For TaCo6Mo (P-6m2), the biaxial strain in the (0001) plane is sought at which a mean nearest-neighbour distance of 2.436 Å is obtained, with a tolerance of 0.003 Å. All runs were carried out with r2SCAN in the unnamed plane-wave code. Runs can be carried out at -2.25, -1.5, -0.75 and 0 % and at no other settings.

The initial run is performed at 0 % and gives 2.459 Å. Because stretching a crystal usually moves its atoms apart, and the current value is too high, the search was moved to -0.75 %. There, 2.443 Å was obtained. The change moved the result towards the target without reaching it, so the setting is advanced further to -1.5 %. This gives 2.427 Å. Between the neighbouring settings -1.5 % and -0.75 %, the calculated values enclose the target of 2.436 Å, yet neither is close enough to it. Of the two, -0.75 % is closer, giving 2.443 Å. The target is estimated by linear interpolation to be reached near -1.08 %.